The aim is to find the thickness of a film with (110) faces at which the mean nearest-neighbour distance of NiCu (P4/mmm) reaches 2.499 Å, within 0.001 Å. This is determined by calculations with MEAM in LAMMPS. Of all conceivable settings, runs are possible only at 5.2, 8.7, 12.2 and 15.7 Å.

The first run, at 12.2 Å, gave 2.493 Å. The value falls short of the target, and with a single point the direction of change is unknown. A second calculation at 8.7 Å gave 2.484 Å. As the value moved away from the target, a setting on the opposite side, 15.7 Å, was tried next, yielding 2.499 Å. This is within the tolerance of the target, and the search was ended after three runs.